Finding a crystal with the right effective electron mass among crystals of space group Pm

Here we search 8 crystals of space group Pm for one with an effective electron mass of 0.143 mₑ, with a tolerance of 0.010 mₑ. Each step is an RPBE calculation in GPAW for a single candidate. The geometry of each crystal comes from an earlier relaxation with PBEsol, a separate method. Before we start, it helps to look at the band gap of each candidate, which is known from earlier calculations.

| candidate | band gap (eV) |
|---|---|
| Al5Ga2InSb2As6 | 0.73 |
| ScGa3In2N6 | 0.65 |
| ZrZnAl2N4 | 2.49 |
| Al6Sb5As | 0.83 |
| Sc3GaIn2N6 | 1.56 |
| Zn2CdHgTe2Se2 | 0.39 |
| Al3InSb2As2 | 0.75 |
| Hf3Si2GeN8 | 2.06 |

Earlier results tell us something helpful about crystals of space group Pm: those with a larger band gap mostly have a larger effective electron mass. We let this guide the search.

1. The first candidate is Al5Ga2InSb2As6, and its effective electron mass comes out as 0.082 mₑ.
2. Too low. The next candidate should have a larger band gap, so we take Al6Sb5As, at 0.83 eV, and get 0.149 mₑ.

This crystal matches the target closely enough, and the search is complete.